Among 11 crystals of space group Pmm2, I looked for one with a density of states near the Fermi level of 0.29 states/eV per atom to within 0.01 states/eV per atom, running PBE+D3(BJ) in VASP on one candidate after the other. The mean nearest-neighbour distance of each candidate is already known from earlier calculations:

```
candidate  mean nearest-neighbour distance (Å)
GaAgSeO                                  2.205
AlB3AsN3                                 1.490
Al2GaPN4                                 1.788
InB3SbN3                                 1.599
InAgSeO                                  2.282
HfSnPbC                                  2.366
TaVS5                                    2.237
In2HSe2I                                 2.511
ScAgSeO                                  2.227
MgSiI2O2                                 2.179
SiGeP2Cl2                                2.268
```

Among crystals of space group Pmm2, a larger mean nearest-neighbour distance has mostly gone with a higher density of states near the Fermi level in earlier results, so the next candidate is chosen accordingly.

The search begins with HfSnPbC, which gives 0.47 states/eV per atom. The result is above the target, so I moved to a crystal with a smaller mean nearest-neighbour distance, namely Al2GaPN4 at 1.788 Å. It gives 0.15 states/eV per atom. The result is below the target, so I moved to a crystal with a larger mean nearest-neighbour distance, namely GaAgSeO at 2.205 Å. It gives 0.28 states/eV per atom. With 0.28 states/eV per atom, GaAgSeO meets the target, reached in three runs.